## Finding the thickness of a film with (001) faces that gives TaC (rock salt) the work function we want

You wanted to know at which thickness of a film with (001) faces TaC (rock salt) has a work function of 3.612 eV, to within 0.020 eV. I ran PBE in VASP at several settings to find out. For the setting itself, the options are limited to 4.5, 6.7, 9 and 11.2 Å.

The run at 6.7 Å came first, with 3.527 eV.

It came out too low. To find out which way to go, I ran 4.5 Å as well and got 3.290 eV.

Since the last step went the wrong way, I switched to 9 Å on the other side and got 3.528 eV.

Right direction, not far enough. Going on to 11.2 Å gave 3.603 eV.

With that, the target of 3.612 eV is met within the tolerance, and the search is done.